The runs below seek the strain along [001] under uniaxial stress at which Ni4SiGe3 (Pmn2_1) has a density of 7.994 g/cm³, within 0.008 g/cm³. All of them were carried out with LDA in CP2K. The settings available for runs are -3, -1.5, 0, +1.5 and +3 %, and each run uses exactly one of them.

A first calculation at 0 % returns 8.069 g/cm³. The value so far was too high, and since stretching a crystal usually lowers its density, the search moved to +3 %, which gave 7.990 g/cm³. As this lies within the tolerance of the target, the search ended at this point. An interpolation between the runs places the setting for exactly 7.994 g/cm³ at about +2.85 %.